Target: a Fermi velocity of 2.7 ×10⁵ m/s, within 0.1 ×10⁵ m/s. Candidates: 9 crystals of space group P-6m2. Method: PW91 in GPAW, one calculation at a time. The atomic positions and cells were relaxed with PBE before this step. Candidates and their known mean atomic mass:

```
candidate  mean atomic mass (u)
Fe2CoPd                   69.26
Fe2TeSe                   79.57
ZrVN2                     42.55
Cd2TeSe                  107.85
HfWN2                     97.59
Zn2TeSe                   84.33
Mn2BiSb                  110.15
GaIr2Pb                  165.34
CoNi2Pd                   70.68
```

For crystals of space group P-6m2, a higher mean atomic mass mostly goes with a higher Fermi velocity. We use this to pick the next candidate.

The search begins with Fe2TeSe, whose Fermi velocity is 1.2 ×10⁵ m/s. The result is below the target. So the next pick is Mn2BiSb, with a higher mean atomic mass of 110.15 u. It gives 5.0 ×10⁵ m/s. The last two results define a straight line. It meets the target near a mean atomic mass of 91.64 u. Closest left: HfWN2, at 97.59 u, giving 2.6 ×10⁵ m/s. This crystal matches the target 2.7 ×10⁵ m/s. The search stops after three runs.